A minimum direct gap to order: picking from crystals that contain zinc

One by one, 12 crystals that contain zinc can be calculated with PBEsol in SIESTA. The question is which of them has a minimum direct gap of 0.986 eV, within 0.060 eV. These calculations start from structures that had already been relaxed with PBE.

We already have the mean atomic mass of each crystal, as listed here.

| candidate | mean atomic mass (u) |
|---|---|
| Zn4SiGe3N8 (P1) | 38.7 |
| ZnCd4Te5 (Imm2) | 115.3 |
| Mg2ZnCdO4 (Cm) | 36.3 |
| MgZn3SnO6 (R3m) | 39.6 |
| ZnAlInO4 (R3m) | 38.7 |
| Zn2SiO4 (I-42d) | 31.8 |
| CaZnPt3O8 (R3m) | 63.0 |
| Mg2ZnCdO4 (Amm2) | 36.3 |
| Zn4CdSeS4 (R3m) | 58.1 |
| Zn4CdSe5 (I-4m2) | 76.9 |
| ZnSnO3 (C2/m) | 46.4 |
| ZnCd5Se5S (Pm) | 87.9 |

Earlier results for crystals that contain zinc show that those with a higher mean atomic mass mostly have a smaller minimum direct gap. This guides the choice of the next candidate.

The first candidate is CaZnPt3O8, with a minimum direct gap of 1.333 eV. That is too high, so the next candidate should have a higher mean atomic mass: Zn4CdSe5, at 76.9 u. It gives 0.992 eV. The value lies within the tolerance, which makes this crystal the answer to the search.